Among 12 crystals of space group R-3m, a crystal is sought with a mean nearest-neighbour distance of 2.78 Å, within a tolerance of 0.03 Å. The mean nearest-neighbour distance of each candidate is calculated in turn with MACE-MPA-0, using MACE 0.3.16.

Known values of the mean atomic mass for all candidates are collected in the table below.

```
candidate   mean atomic mass (u)
CaHfAs2                    92.10
CsLuS2                     93.00
AgAu                      152.42
Zn2PBr                     60.41
YSc4N5                     33.88
Nb3Al                      76.43
Nb2NiRuSi2                 66.96
ScMnIn2Ni4                 70.54
Co3Ru2Si10                 43.99
Sc                         44.96
YCo3                       66.43
TaNb2CrN4                  59.35
```

Previous results for crystals of space group R-3m indicate that the mean nearest-neighbour distance is mostly larger where the mean atomic mass is higher. This relation informs the selection. The first candidate is Zn2PBr, for which the mean nearest-neighbour distance comes out as 2.60 Å. Since the value falls short of the target, the next candidate should have a higher mean atomic mass. The choice falls on Nb3Al (76.43 u), which gives 2.81 Å. This crystal thus satisfies the criterion, and the search ends here.